Calculations with LDA in VASP are used to find the pressure that brings the band gap of SrCaZr2O6 (Imm2) to 3.751 eV, within 0.005 eV. Calculations are available only at the following settings: 0, 5, 10, 15 and 20 GPa.

A first run is made at 15 GPa. It gives 3.768 eV.

Since the value is too high and its trend unknown, a second run is made at 10 GPa. It yields 3.748 eV.

With this value inside the tolerance, the search is complete after two runs.